We seek the strain along the line at right angles to a shortest lattice vector under uniaxial stress at which Sc2Te2Se (single layer) has a minimum direct gap of 1.900 eV, within 0.007 eV. The calculations use HSE06 in VASP. All structures had been relaxed with PBE before this step. The search is limited to the settings 0, +1, +2 and +3 %.

The search begins at 0 %. This gives 2.042 eV.

An extreme setting was tried first. The value there is too high. Only one direction is left open. Setting +2 % is run next. It yields 1.944 eV.

Draw a straight line through the last two points. It meets the target near +2.9 %. At +3 %, the closest setting, we get 1.896 eV.

The result is close enough to 1.900 eV. No further run is needed.